Which biaxial strain in its plane brings the mean nearest-neighbour distance of GaS (single layer) to 2.3848 Å within 0.0030 Å? Runs with PBE in VASP answer this. The available settings are 0, +1.2, +2.4 and +4.8 %. No other settings can be run.

Starting at +1.2 % yields 2.3712 Å. The value so far is too low. Since stretching a crystal usually moves its atoms apart, the next setting is +2.4 %. It gives 2.3848 Å. So +2.4 % is the answer, with 2.3848 Å. That took two runs.